## Finding a target mean nearest-neighbour distance within crystals that contain tungsten

Which of 13 crystals that contain tungsten has a mean nearest-neighbour distance of 1.890 Å, within 0.040 Å? I calculate the mean nearest-neighbour distance with revTPSS in VASP 6.6.1, one candidate at a time.

The table gives the known mean atomic mass of each candidate.

| candidate | structure | mean atomic mass (u) |
|---|---|---|
| Ti3TaW4 | Cmmm | 132.49 |
| TaWN2 | P4/mmm | 98.20 |
| WAs2 | P6_222 | 111.23 |
| WSnO5 | I4mm | 54.65 |
| HfWO5 | I4mm | 63.19 |
| TaW3 | P2/m | 183.12 |
| TaCo3Ru3W | P4mm | 105.60 |
| TaWMoP3 | P3m1 | 92.28 |
| WS3 | P4/ncc | 70.00 |
| ZrWC2 | Pmm2 | 74.77 |
| WMo6C7 | P-6m2 | 60.26 |
| NbW3 | P2/m | 161.11 |
| WMo7N8 | P3m1 | 60.47 |

I chose candidates with this in mind: among crystals that contain tungsten, earlier results show that the mean nearest-neighbour distance is mostly larger where the mean atomic mass is higher.

My first calculation is for TaCo3Ru3W and gives 2.575 Å.

The result is too high. I move to a lower mean atomic mass and try WSnO5 (54.65 u), which gives 1.869 Å.

With this result, the search is complete. This is the crystal I was after.